# Candidates for a given formation energy from crystals that contain yttrium

The question is which of 14 crystals that contain yttrium has a formation energy of -0.74 eV/atom, within 0.10 eV/atom. The formation energy is calculated one candidate at a time with r2SCAN in GPAW 26.7.0.

The following table gives the mean atomic mass of all candidates. These values were available before the search.

```
candidate    structure  mean atomic mass (u)
YSb          CsCl type                105.33
Y2CdSe4         spinel                 86.59
Y3InP4           Pm-3m                 63.18
YPd2Sb2         P4/nmm                109.05
Y3InP2N2        P4/mmm                 58.94
YAg3Br6          Fm-3m                 89.19
YVO4          I4_1/amd                 33.97
YAlO3         P6_3/mmc                 32.78
La2LuY3O9         P3m1                 57.57
LuYZn17            R3m                 72.39
LuYO3              R32                 62.37
YTaO4            P-4m2                 55.64
YCd2PC            P4mm                 71.34
Y2Sc4As3Te3        P-1                 80.43
```

Earlier results indicate a rule for crystals that contain yttrium. Those with a higher mean atomic mass mostly show a higher formation energy. The search relies on this rule. We start with Y2Sc4As3Te3. The calculation gives -1.60 eV/atom. This is too low. A crystal with a higher mean atomic mass is next: YAg3Br6, with 89.19 u. It gives -0.89 eV/atom. Too low, so we move to a higher mean atomic mass. The candidate is YSb, at 105.33 u. The calculation yields -0.96 eV/atom. YSb does not follow the rule of thumb. Its result lies further from the target, so other factors besides mean atomic mass matter. To bring the value up toward the target, we take YPd2Sb2, with a higher mean atomic mass of 109.05 u. Its result is -0.77 eV/atom. The tolerance is met by this crystal. The search took four runs in total.